The task is to find the share of N replaced by P at which AlBN2 (P-4m2) has a density of 3.152 g/cm³, to within 0.030 g/cm³. Each run uses r2SCAN+D3(BJ) in VASP 6.6.1. Runs can only be done at 0, 25, 50, 75 and 100 %. Nothing in between is available.

We start at 100 % and obtain 2.648 g/cm³. Run 1 was at an end of the available range. The value was too low. The search continues on the one remaining side. Setting 75 % gives 2.837 g/cm³. A straight line through the last two runs reaches the target at about 33 %. The nearest available setting is 25 %, which gives 3.165 g/cm³. This lies within the tolerance, and the search ends.

Each run described in this section is given in the table, ordered by when it was made.

```
share replaced (%)  density (g/cm³)
100                           2.648
75                            2.837
25                            3.165
```